Problem: at which biaxial strain in the (001) plane does the in-plane stress of AlIn2BN4 (I-4) reach -3.79 GPa, within 0.60 GPa? Calculations with PBEsol in VASP answer this. The setting must be one of -2, -1, +1 and +2 %, as no other runs are possible.

To begin, +2 % is tried, giving 4.44 GPa.

So far the result is too high, and more stretching needs more tensile stress. This points to -1 % as the next setting. It gives -2.59 GPa.

The last step went the right way but not far enough, so the next run is at -2 %, further on. It gives -5.44 GPa.

Neither -2 % nor -1 % gives a result within the tolerance, although the target of -3.79 GPa lies between them and no setting exists in between. The nearer one is -1 %, which gives -2.59 GPa. Interpolating linearly, the target would be reached at about -1.4 %.